The formation energy is to be calculated with revPBE in SIESTA, one crystal at a time, until one of 13 crystals that contain tantalum is found with a value of −2.9790 eV/atom, within 0.1000 eV/atom. The table below summarises the mean nearest-neighbour distance for each candidate, taken from earlier calculations.

```
candidate            mean nearest-neighbour distance (Å)
KNaTaNbO6 (Pmmm)                                    2.18
TaZn2 (cubic Laves)                                 2.67
LaTi2TaO8 (I-4m2)                                   1.90
TaCrC2 (P4/mmm)                                     2.18
TiTaC2 (P4/mmm)                                     2.21
Ta2NbN3 (P-62m)                                     2.11
TaNbC (P3m1)                                        2.20
Ta3W2C5 (Immm)                                      2.22
ZrTaSi4 (Amm2)                                      2.57
Ta4Co7Cu (C2/m)                                     2.51
Na2TaNbO6 (R3)                                      2.04
TaC (rock salt)                                     2.25
ScTa2GaO8 (Cm)                                      1.92
```

In earlier results for crystals that contain tantalum, those with a larger mean nearest-neighbour distance mostly also had a higher formation energy. This trend is used to decide which candidate to try next. The first candidate is ScTa2GaO8, with a formation energy of −2.6722 eV/atom. Because the last result exceeds the target, LaTi2TaO8 is taken next for its smaller mean nearest-neighbour distance of 1.90 Å. Its result is −2.9936 eV/atom. This crystal is the one that was looked for, so the search ends here.